This section describes a search: at which strain along [010] under uniaxial stress does the mean nearest-neighbour distance of NbMnP (Pnma) come to 2.382 Å, within 0.001 Å? The calculations were done with MACE-MPA-0, using MACE 0.3.16. Only the settings -3, -2, -1 and 0 % can be computed, and the search is restricted to these values.

Our starting point is 0 %, which gives 2.396 Å. The result so far is too high, and stretching a crystal usually moves its atoms apart. On that basis the search continues with −1 %, which returns 2.389 Å.

A linear estimate from the last two runs puts the target near −2.0 %. We run at −2 %, the closest setting available, and get 2.382 Å. The result lies within the tolerance, which completes the search after three runs.